Finding the biaxial strain in the (001) plane that gives TiGa5Cu2 (I4/mmm) the wanted strain normal to the plane

The task is to find out at which biaxial strain in the (001) plane the strain normal to the plane of TiGa5Cu2 (I4/mmm) equals 0.6 %, within 0.2 %, using calculations with PET-OMAD-S in UPET. We can only run the calculations at the following settings: -1, -0.5, +0.5 and +1 %. Values in between are not available.

Our first run is at +0.5 %. It gives -0.7 %. The current result is too low. We can use what we know, namely that a crystal that is stretched in a plane usually gets thinner across it, to pick -0.5 % as the next setting. It gives 0.7 %. This falls within the tolerance, so the search is finished.